**Searching crystals of space group C2/m for a target bulk modulus**

Which of 9 crystals of space group C2/m has a bulk modulus of 203 GPa, within 6 GPa? To find out, we calculate the bulk modulus with PET-OMat-S+D3(BJ) in UPET 0.3.1 for one candidate after another. For each candidate, the mean nearest-neighbour distance from earlier calculations is as follows.

| candidate | mean nearest-neighbour distance (Å) |
|---|---|
| Y2ScInN4 | 2.3265 |
| Sc4InN5 | 2.2182 |
| InBiSe3 | 2.7745 |
| Y2ScGaN4 | 2.2580 |
| Mg2ZnCl6 | 2.4861 |
| AlAgCl4 | 2.3884 |
| Y2ScAlN4 | 2.2406 |
| Bi4TeS5 | 2.8008 |
| Na2GaCoO4 | 2.0539 |

We rely on a trend seen in earlier results for crystals of space group C2/m. Those with a larger mean nearest-neighbour distance mostly have a lower bulk modulus.

1. First we calculate Y2ScInN4, which gives 168 GPa.
2. The value lies below the target. The next candidate, Sc4InN5, has a smaller mean nearest-neighbour distance of 2.2182 Å and yields 199 GPa.

This crystal is the one the search was for. It took two runs to find it.